Which of the films that contain aluminium has the band gap I was after

To find which of 10 films that contain aluminium reaches a band gap of 1.63 eV (within 0.07 eV), I ran PBEsol in Quantum ESPRESSO 7.5 on one candidate after another.

For each candidate, the mean nearest-neighbour distance is known from earlier calculations and is shown below.

<table>
<tr><th>candidate</th><th>crystal structure</th><th>film</th><th>mean nearest-neighbour distance (Å)</th></tr>
<tr><td>AlIr(110)</td><td>CsCl type</td><td>14.8 Å</td><td>2.539</td></tr>
<tr><td>Al3In2(001)</td><td>–</td><td>10 Å, In at the surface</td><td>2.815</td></tr>
<tr><td>AlFeF5(100)</td><td>Immm</td><td>3.6 Å</td><td>1.789</td></tr>
<tr><td>Sc3AlInN5(010)</td><td>Imm2</td><td>9.0 Å</td><td>2.152</td></tr>
<tr><td>AlN(10-10)</td><td>wurtzite</td><td>16.2 Å</td><td>1.858</td></tr>
<tr><td>Al3Cu(111)</td><td>Cu3Au type</td><td>11.2 Å</td><td>2.661</td></tr>
<tr><td>AlCo3(111)</td><td>Cu3Au type</td><td>8.1 Å</td><td>2.415</td></tr>
<tr><td>AlIn2As3(100)</td><td>I-4m2</td><td>4.2 Å</td><td>2.506</td></tr>
<tr><td>ScAlN2(11-20)</td><td>P3m1</td><td>5.0 Å</td><td>1.890</td></tr>
<tr><td>TiAl2Cu(100)</td><td>Pmn2_1</td><td>4.1 Å</td><td>2.515</td></tr>
</table>

For films that contain aluminium, earlier results show that those with a larger mean nearest-neighbour distance mostly have a smaller band gap, so I used that to guide the choice. The first run, on Al3In2(001), gives 0.00 eV. That is too low. The next candidate has a smaller mean nearest-neighbour distance. It is Sc3AlInN5(010), at 2.152 Å, and it gives 0.88 eV. The value is too low, so AlN(10-10) is tried next for its smaller mean nearest-neighbour distance of 1.858 Å. It gives 2.78 eV. With the value too high, the next candidate is ScAlN2(11-20), with a larger mean nearest-neighbour distance (1.890 Å). It yields 1.76 eV. I'm wrapping this up after four runs without finding a suitable crystal. The results and the search rule both put the mean nearest-neighbour distance I need between 1.890 Å and 2.152 Å, with 1.63 eV as the goal. Of the remaining candidates, none lies in that interval. The best I have is ScAlN2(11-20), which came out at 1.76 eV.